# Finding a crystal with a target maximum zone-centre phonon frequency without LO shift among elemental crystals

Here we search among 14 elemental crystals for a crystal with a maximum zone-centre phonon frequency without LO shift of 130 cm⁻¹, give or take 7 cm⁻¹. Each candidate is calculated separately with vdW-DF-cx in SIESTA 5.4.2. For each candidate we also know the mean nearest-neighbour distance from previous calculations. These values are collected in the following table.

| candidate | mean nearest-neighbour distance (Å) |
|---|---|
| In (I4_1/amd) | 3.0683 |
| Ru (P6_3/mmc) | 2.6612 |
| Mg (hcp) | 3.1805 |
| Ag (hcp) | 2.8934 |
| Cd (hcp) | 2.9505 |
| C (R-3m) | 1.4400 |
| Se (P3_221) | 2.4964 |
| Cu (hcp) | 2.5318 |
| Rh (P6_3/mmc) | 2.6859 |
| Co (P6_3/mmc) | 2.4523 |
| Te (P3_221) | 2.9811 |
| Ge (I4_1/amd) | 2.6980 |
| Au (hcp) | 2.9076 |
| Sn (I4_1/amd) | 3.0565 |

Earlier work on elemental crystals shows a trend that helps here, since a larger mean nearest-neighbour distance tends to come with a lower maximum zone-centre phonon frequency without LO shift. Following this trend, we can pick the next candidate more sensibly.

Our first choice is In. Its maximum zone-centre phonon frequency without LO shift turns out to be 118 cm⁻¹. To bring the value up toward the target, we pick a crystal with a smaller mean nearest-neighbour distance, namely Te with 2.9811 Å. It yields 125 cm⁻¹. This result, 125 cm⁻¹ for Te, is close enough to 130 cm⁻¹, so the search is complete after two runs.